# Search over biaxial strain in the (001) plane for the target volume per atom of InCuAg (Cm)

The goal is the biaxial strain in the (001) plane that brings the volume per atom of InCuAg (Cm) to 16.44 Å³, with a tolerance of 0.01 Å³. The runs use PBEsol in the unnamed code. We can run calculations only at 0, +1, +2 and +3 %.

The search begins at 0 %, with a result of 16.40 Å³. The value so far is too low. Since stretching a crystal usually gives it more volume, the search moves to +2 %, which gives 16.49 Å³. A straight line through the last two runs reaches the target at about +0.9 %. The nearest available setting is +1 %, which gives 16.47 Å³. Both neighbouring settings, 0 % and +1 %, miss the tolerance, although their results lie on either side of the target of 16.44 Å³. Of the two, +1 % is closer, with 16.47 Å³. A linear estimate puts the target at about +0.6 %.